The task is to find the strain along [111] under uniaxial stress at which BaSrTi2O6 (Fm-3m) has a volume per atom of 12.358 Å³, within 0.020 Å³. The runs use PBEsol in the unnamed plane-wave code. Runs can be done only at -3, -1.5, 0, +1.5 and +3 %.

Run one is made at 0 % and gives 12.161 Å³. The value so far is too low. Since stretching a crystal usually gives it more volume, the next setting is +1.5 %, which gives 12.260 Å³. A straight line through the last two runs reaches the target at about +3.0 %. The nearest available setting is +3 %, which gives 12.361 Å³. That result is close enough to the target of 12.358 Å³, and the search stops after three runs.